Calculations with LDA in CP2K are used to identify which of 9 crystals of space group I-42d reaches a bulk modulus of 65.1 GPa, within 0.9 GPa, by taking the candidates one at a time. The table below lists, for each candidate, the volume per atom obtained in earlier calculations.

| candidate | volume per atom (Å³) |
|---|---|
| CuInS2 | 20.3 |
| CdSnAs2 | 27.1 |
| SnS2 | 25.0 |
| ZnGeSb2 | 27.3 |
| ZnSnSb2 | 30.1 |
| CdGeAs2 | 24.3 |
| CdSiAs2 | 23.2 |
| ZnPbP2 | 22.6 |
| In2BiAs | 31.8 |

For crystals of space group I-42d, earlier results suggest that the volume per atom and the bulk modulus tend to move in opposite directions: a larger volume per atom mostly comes with a lower bulk modulus. This guides the choice of candidates.

The search begins with CdSiAs2, which yields 71.1 GPa.

Being above the target, the result points toward a larger volume per atom, so we calculate SnS2 (25.0 Å³) and find 23.5 GPa.

Being below the target, the result points toward a smaller volume per atom, so we calculate CdGeAs2 (24.3 Å³) and find 64.9 GPa.

With that, the search is over, since this crystal matches the target within the tolerance after three runs.